Using PET-OMAD-S in UPET 0.3.1, we searched for the share of Te replaced by S that brings the mean nearest-neighbour distance of Sc2GeTe3Se (Imm2) to 2.5778 Å, with a tolerance of 0.0100 Å. The calculations could only be carried out at 0, 33.3, 66.7 and 100 %, so the answer has to be read from these settings.

The first run, at 0 %, gave 2.7878 Å. Since the first result was too high and had come from a setting at the edge of the range, every remaining candidate lay on a single side of it. The search moved to 66.7 %, and this run gave 2.5795 Å. This lies within the tolerance, so the search ended here after two runs.